# Adjusting the pressure to set the density of B2AsN (P-4m2)

At which pressure does the density of B2AsN (P-4m2) reach 4.94 g/cm³, within 0.01 g/cm³? We answer this with a series of PBEsol calculations in GPAW. Runs were possible at 0, 3, 6 and 9 GPa and at no other settings, which limits the question to these points.

The first run, at 0 GPa, gives 4.86 g/cm³. The value so far was too low. Because pressure raises the density, the next run used 6 GPa, which gave 5.00 g/cm³. Following a linear estimate of about 3.4 GPa from the last two runs, we take the closest available setting, 3 GPa, which gives 4.93 g/cm³. The result falls within the tolerance, which ends the search after three runs.